The question addressed here is at which share of Ge replaced by C the volume per atom of Si2GeSn (P31m) reaches 19.14 Å³, within 0.30 Å³, and it is answered by PET-MAD-S 1.6 calculations in UPET. Calculations are available only at 0, 33.3, 66.7 and 100 %, so the answer can be given only in terms of these settings.

Starting at 0 %, the first run returns 24.20 Å³. With the first run at one end of the range producing a value that was too high, only settings lying on one side were left to examine. Of these, 33.3 % came next, and the result was 21.58 Å³. A linear estimate from the two latest runs gives about 64 % for the target, and the nearest available setting, 66.7 %, produces 19.19 Å³. This falls within the tolerance around the target of 19.14 Å³, so the search closes after three runs.

All of the calculations mentioned in this section are gathered in the following table, which preserves the order in which they were made.

| share replaced (%) | volume per atom (Å³) |
|---|---|
| 0 | 24.20 |
| 33.3 | 21.58 |
| 66.7 | 19.19 |